## Search over biaxial strain in the (100) plane for a chosen band gap of Zr2TiGeO8 (Cm)

The question for this entry: at which biaxial strain in the (100) plane does the band gap of Zr2TiGeO8 (Cm) reach 3.14 eV, within 0.01 eV? We answer it with LDA calculations in SIESTA. The setup allows runs at 0, +1, +2 and +3 % and at nothing in between.

At 0 % the result is 3.20 eV.

With the first run at an end of the range and its value too high, there is just one side left to search. Next in line is +1 %, giving 3.14 eV.

That meets the target of 3.14 eV within the tolerance, so no further runs are needed.